### Determination of the biaxial strain in the (100) plane at which NiPb3P4 (I-42m) attains a target volume per atom

The biaxial strain in the (100) plane at which the volume per atom of NiPb3P4 (I-42m) reaches 25.71 Å³, within 0.04 Å³, was sought by calculations at the PBE level with the unnamed code. Only the settings -2, -1, 0, +1 and +2 % can be used for the runs.

Initially, 0 % was used, and 26.14 Å³ was obtained.
So far the result is too high. It is known that stretching a crystal usually gives it more volume. Accordingly, -1 % is chosen as the next setting, and 25.92 Å³ is obtained.
According to a straight line through the last two runs, the target lies at about -2.0 %. The closest setting available, -2 %, gave 25.71 Å³.
The tolerance is met, and the search is concluded with three runs in total.

In the table below, each run described above is given in the order of execution.

\begin{tabular}{lr}
\hline
strain (\%) & volume per atom (Å³) \\
\hline
0 & 26.14 \\
-1 & 25.92 \\
-2 & 25.71 \\
\hline
\end{tabular}